**Finding the biaxial strain in the (001) plane that gives Ge2SiN4 (P2_1/m) a chosen minimum direct gap**

For Ge2SiN4 (P2_1/m), the task is to find the biaxial strain in the (001) plane at which the minimum direct gap equals 2.922 eV to within 0.020 eV. The runs below are LDA calculations done in VASP. Keep in mind that the settings are fixed in advance. Only 0, +1, +2 and +3 % can be used.

We start at +3 %. This gives 2.797 eV.

The first run was made at an extreme setting, and the result was below the target. This leaves settings on one side only. We therefore try +1 % next and obtain 3.038 eV.

A linear estimate from the last two runs puts the target near +2.0 %. The nearest setting we can use is +2 %. It gives 2.928 eV.

With this result close enough to 2.922 eV, the search ends after three runs.